The question is at which biaxial strain in its plane the mean nearest-neighbour distance of Hf3TeS5 (single layer) reaches 2.6053 Å, within 0.0020 Å. Calculations with PBE in CP2K answer it. Runs can be carried out at 0, +1.5, +3 and +6 % and at no other settings.

The search starts at 0 %. The result is 2.5792 Å. The last value was too low. It is known that stretching a crystal usually moves its atoms apart. We therefore try +3 %. With this setting the result is 2.6042 Å. This is within the tolerance of the target. The search stops here.